Which of the 12 crystals of space group P4/nmm has a maximum zone-centre phonon frequency without LO shift within 30.00 cm⁻¹ of 237.32 cm⁻¹? I calculated the candidates in turn with PBE, using VASP.

The volume per atom of each candidate is known from earlier calculations and is listed below.

```
candidate  volume per atom (Å³)
NaCuSe                    19.34
BaBrF                     26.05
TaVN                      11.72
CoCu                      11.47
SrHCl                     19.96
BeAgP                     14.65
WO3                       14.34
BaClF                     23.90
NbSiAs                    16.32
HfTiN2                    10.78
SrAgOF                    16.03
PbBrCl                    31.72
```

The choice of the next candidate is guided by earlier results for crystals of space group P4/nmm, in which a larger volume per atom mostly coincided with a lower maximum zone-centre phonon frequency without LO shift.

For the first candidate, BaClF, the maximum zone-centre phonon frequency without LO shift comes out as 272.05 cm⁻¹. Since the result is above the target, I chose a crystal with a larger volume per atom, namely BaBrF (26.05 Å³), which gave 249.90 cm⁻¹. The result agrees with 237.32 cm⁻¹, which identifies this crystal as the one sought.